The question was at which share of Ti replaced by V the Debye temperature of TiB2 (P6/mmm) would come to 1160 K, with a tolerance of 3 K. Calculations with PET-OMAD-S in UPET were used to answer it. Runs could be carried out only at 0, 33.3, 66.7 and 100 %.

Starting at 0 %, the calculation returned 1180 K.

The opening run sat at one end of the range of settings, and its result was too high. That left settings on one side only, and the run at 33.3 % that followed gave 1161 K. This was close enough to the target, and we stopped the search at that point.